**A worked search through films that contain indium for a given ionisation energy**

Here it is shown how one of 9 films that contain indium can be found with an ionisation energy within 0.030 eV of 4.697 eV. Each calculation is made with r2SCAN in the unnamed code and covers a single candidate.

The table below gives the band gap for each candidate, as obtained in earlier calculations.

| candidate | crystal structure | film | band gap (eV) |
|---|---|---|---|
| InTlS2(100) | I4/mcm | 3.9 Å | 1.799 |
| AlGaIn2Sb4(010) | Cm | 4.5 Å | 1.383 |
| Ga2In3As5(11-20) | R3m | 8.4 Å | 1.311 |
| InGaZnO4(11-20) | R3m | 6.6 Å | 2.115 |
| AlGaInP3(110) | C222_1 | 5.3 Å | 1.265 |
| In2WO6(001) | P4_2/mnm | 4.8 Å | 1.569 |
| In3P2N(11-20) | P3m1 | 7.9 Å | 0.947 |
| InP(10-10) | wurtzite | 7.1 Å | 1.538 |
| AlGa2In3P6(100) | C2 | 12.0 Å | 1.576 |

In earlier results for films that contain indium, crystals with a larger band gap mostly showed a higher ionisation energy. Candidates are therefore picked with this trend in mind.

First, In2WO6(001) is calculated, and a value of 5.386 eV is found.

The value is too high. The next candidate is therefore AlGaInP3(110), whose band gap of 1.265 eV is smaller, and 4.682 eV is found for it.

The target, 4.697 eV, is met within the tolerance, so the search ends with this crystal after two runs.